Calculations with PBE in VASP 6.6.1 are made, candidate by candidate, to find which of 12 films that contain nitrogen reaches a density of states near the Fermi level of 0.45 states/eV per atom within 0.03 states/eV per atom. The table below lists the mean nearest-neighbour distance of each candidate, taken from earlier calculations.

```
candidate        crystal structure    film  mean nearest-neighbour distance (Å)
Ta2NbCN2(010)                 Amm2   4.6 Å                               2.0108
CrN(11-20)                 WC type   6.7 Å                               1.9542
ZrNbCN(110)                 P4/mmm   4.6 Å                               2.1772
InN(110)                 rock salt   8.3 Å                               2.2843
VN(11-20)                 P6_3/mmc   4.1 Å                               1.9354
Zr2HfN3(110)                I4/mmm   6.9 Å                               2.2117
TaNb3N4(11-20)               P-6m2   4.5 Å                               2.0318
TiNb2CN2(110)                 I4mm   8.8 Å                               2.1195
V3CN2(10-10)                 P-3m1   5.1 Å                               1.8730
ZrHfN(010)                    Cmmm   3.8 Å                               2.2002
Zr4Hf2C3N3(100)               C2/m  14.7 Å                               2.2287
TaN(11-20)                 WC type   8.7 Å                               2.1627
```

Among films that contain nitrogen, a larger mean nearest-neighbour distance has mostly gone with a lower density of states near the Fermi level in earlier results. The choice of candidate is guided by this. A value of 0.71 states/eV per atom is calculated for the first candidate, TaNb3N4(11-20). With the result too high, TaN(11-20) is calculated next, as its mean nearest-neighbour distance of 2.1627 Å is larger. The value obtained is 0.53 states/eV per atom. A straight line through the last two results puts the target at a mean nearest-neighbour distance of about 2.2209 Å. Of the remaining candidates, Zr4Hf2C3N3(100) comes nearest (2.2287 Å) and gives 0.30 states/eV per atom. A linear estimate from the last two results places the target at a mean nearest-neighbour distance near 2.1857 Å. The closest remaining candidate is ZrNbCN(110), at 2.1772 Å, which yields 0.43 states/eV per atom. The target of 0.45 states/eV per atom is met, so this is the crystal that was looked for.